Our goal is a crystal with an electron affinity of 5.65 eV, within 0.20 eV, chosen from 13 films that contain oxygen. The calculations use LDA in SIESTA, and we run them for one candidate at a time. These calculations did not relax the structures themselves. The structures had already been relaxed with HSE06.

For each candidate, the band gap is already known from earlier calculations. The table that follows lists them.

| candidate | crystal structure | film | band gap (eV) |
|---|---|---|---|
| ScHfTaO6(100) | P4_2nm | 7.2 Å | 3.279 |
| ZnGeO3(001) | Pnma | 7.5 Å | 1.486 |
| CuScO2(11-20) | R-3m | 9.6 Å | 2.407 |
| K2Ge2Pb2O7(10-10) | P-3 | 10.0 Å | 2.306 |
| Li3AlGa2O6(010) | Cm | 13.8 Å | 1.575 |
| ScTaO4(110) | P2/c | 3.7 Å | 3.578 |
| Ga2O3(010) | Pbcn | 5.0 Å | 1.254 |
| TaGaO4(001) | P2/c | 7.4 Å | 2.742 |
| CaAl2O4(010) | P2_1/m | 9.4 Å | 4.325 |
| TaNO(110) | P2_1/c | 7.0 Å | 1.696 |
| BaMoO4(001) | I4_1/a | 12.6 Å | 3.963 |
| SrCa4O5(010) | C2/m | 3.4 Å | 2.956 |
| SrO2(100) | Cmcm | 5.2 Å | 3.203 |

Let us use what is already known about films that contain oxygen. For these crystals, earlier results show that a larger band gap mostly comes with a smaller electron affinity, and this helps us decide which candidate to try.

We start with ScHfTaO6(100), whose electron affinity comes out as 4.55 eV. Since the value is too low, a crystal with a smaller band gap is chosen next. This is TaGaO4(001), with 2.742 eV, and it gives 4.17 eV. This is further from the target than before, which the rule of thumb did not predict for TaGaO4(001). Clearly, other things besides the band gap play a part. We keep searching. Since the value is too low, a crystal with a smaller band gap is chosen next. This is TaNO(110), with 1.696 eV, and it gives 3.87 eV. With TaNO(110), the value went the wrong way, even though the rule of thumb suggested otherwise. This shows that the band gap alone does not decide the result. The search goes on. Since the value is too low, a crystal with a smaller band gap is chosen next. This is Ga2O3(010), with 1.254 eV, and it gives 5.51 eV. Because this result is within the tolerance, this crystal is the one we were looking for.